# Strain along [0001] under uniaxial stress as a control parameter for the uniaxial stress of AlIn2P3 (P3m1)

The question addressed here is the strain along [0001] under uniaxial stress needed for the uniaxial stress of AlIn2P3 (P3m1) to reach 2.1 GPa within 0.2 GPa. It is answered by PET-MAD-S 1.6+D3(BJ) calculations run in UPET 0.3.1. Calculations are available only at -1.6, -0.8, +0.8 and +1.6 %.

The first run, at +0.8 %, gives 1.1 GPa.

So far the value is too low. It is known that more stretching needs more tensile stress. The next run accordingly used +1.6 % and obtained 2.0 GPa.

This meets the target 2.1 GPa within the tolerance, and no further run is needed.